# Selection from crystals that contain sulfur by transverse speed of sound

Among 10 crystals that contain sulfur, the aim is a transverse speed of sound of 2.32 km/s (tolerance 0.04 km/s). Candidates are calculated one by one using PET-OMat-S in UPET 0.3.1.

Known values of mean atomic mass for the candidates are as follows.

| candidate | structure | mean atomic mass (u) |
|---|---|---|
| Rb4MoS4 | P-43m | 63 |
| Zn5HgS6 | P3m1 | 60 |
| CdPbSeS | P4/mmm | 108 |
| Fe8Te6SeS | Amm2 | 83 |
| ZnAsS | Pnma | 57 |
| SnPbTeS | P4/mmm | 121 |
| Pb7Se3S4 | R3m | 130 |
| Cd5Hg3Se4S4 | R3m | 100 |
| Be4SeS3 | P-43m | 26 |
| SrCu2S2 | I4/mmm | 56 |

Prior data on crystals that contain sulfur link a higher mean atomic mass with a lower transverse speed of sound in most cases. This relation directs the search. Starting with Fe8Te6SeS, we obtain a transverse speed of sound of 1.71 km/s. To raise the result, the search moves to a lower mean atomic mass with Rb4MoS4 (63 u), which gives 1.55 km/s. Contrary to the expected trend, Rb4MoS4 moves the result away from the target. The mean atomic mass is clearly not the whole story. Since the value lies below the target, we choose Be4SeS3, a crystal with a lower mean atomic mass (26 u). It returns 4.64 km/s. Drawing a straight line through the last two results suggests a mean atomic mass near 54 u. The nearest remaining candidate is SrCu2S2 (56 u), giving 2.30 km/s. No further candidates need to be examined, since this crystal meets the tolerance.